The target was a strain normal to the plane of -0.917 % for Cd4Te3Se (Cm), with a tolerance of 0.200 %, and the setting to find was the biaxial strain in the (100) plane. All runs used PW91 in SIESTA. Runs were possible at -2.4, -1.2, +1.2 and +2.4 % and at no other settings.

The first run, at -2.4 %, gave 1.962 %. The result so far was too high, and a crystal that is stretched in a plane usually gets thinner across it. That pointed to +1.2 % as the next setting, which gave -0.957 %. With that run inside the tolerance, the search was complete after two runs. Interpolating between the runs, exactly -0.917 % would have been reached at about +1.15 %.